# Pressure needed for a chosen volume per atom in CuBiSeO (P4/nmm)

Which pressure brings the volume per atom of CuBiSeO (P4/nmm) to 16.2 Å³? We accept results within 0.1 Å³. Each run is done with UPET at the PET-OMat-S+D3(BJ) level. Only the settings 0, 4, 8 and 16 GPa are available for runs.

Run 1 is at 0 GPa and gives 16.9 Å³. The search stands at a value that is too high. It is known that pressure lowers the volume per atom. Following that, the next setting is 4 GPa. It gives 16.2 Å³. This matches 16.2 Å³ within the tolerance. No further runs are needed.